### Search over biaxial strain in the (0001) plane for a target maximum zone-centre phonon frequency without LO shift in Al2O3 (R-3c)

Task for Al2O3 (R-3c): tune the biaxial strain in the (0001) plane until the maximum zone-centre phonon frequency without LO shift hits 697.7 cm⁻¹, within 2.0 cm⁻¹. All runs use PET-OMat-S in UPET. The setup allows runs at -0.75, 0, +0.75 and +1.5 % and at no other settings.

We begin with −0.75 %, which yields 727.9 cm⁻¹. The first run sits at an end of the available settings and comes out too high. That leaves settings on one side only. Next is 0 %, which gives 718.9 cm⁻¹. Drawing a straight line through the last two points puts the target near +1.77 %. At +1.5 %, the nearest option, we obtain 697.5 cm⁻¹. The run at +1.5 % gives 697.5 cm⁻¹, which meets the target of 697.7 cm⁻¹. The search takes three runs.